Looking for the share of Rb replaced by Cs that puts the density of states near the Fermi level of Rb (bcc) at 1.19 states/eV per atom to within 0.01 states/eV per atom, using PBEsol calculations in VASP. The available settings are limited to 0, 25, 50, 75 and 100 %, and the answer must be sought among these.

We started at 50 % and got 1.01 states/eV per atom. That is too low, and one run doesn't show which way to go, so we tried 25 % next. It gives 0.95 states/eV per atom.

That went the wrong direction. Next is 75 % on the other side, which gives 1.09 states/eV per atom. The last step went the right way but not far enough, so we went on to 100 %. It gives 1.19 states/eV per atom. Close enough to 1.19 states/eV per atom, so we're done.